## Screening crystals of space group P2/m for a target formation energy

The task is to find, among 13 crystals of space group P2/m, a crystal with a formation energy of −0.6808 eV/atom, within 0.0700 eV/atom. Candidates are calculated one at a time with PBEsol in VASP.

The candidates and their known mean atomic mass are as follows.

| candidate | mean atomic mass (u) |
|---|---|
| CsRbSnPbCl6 | 75.7 |
| CdCoPt2O4 | 78.2 |
| Y2Sc2AlInSb6 | 95.0 |
| GaCd2AgO4 | 58.3 |
| Cu2PdPtO4 | 61.6 |
| NiCuSe2S2 | 57.4 |
| ScInCu2O4 | 43.9 |
| VMoTe4 | 109.5 |
| MgAlSe2I | 67.2 |
| Ta3Ag | 162.7 |
| CrCoSb4 | 99.7 |
| Y2ScBN4 | 36.2 |
| ScCrMo2 | 72.2 |

The choice of candidates follows a trend seen in earlier results for crystals of space group P2/m, where a higher mean atomic mass mostly goes with a higher formation energy. First, VMoTe4 is calculated. Its formation energy is −0.2112 eV/atom. Since the value exceeds the target, a crystal with a lower mean atomic mass is chosen next. This is CdCoPt2O4, at 78.2 u, which gives −0.6822 eV/atom. The result agrees with the target of −0.6808 eV/atom within the tolerance. The search ends with this crystal.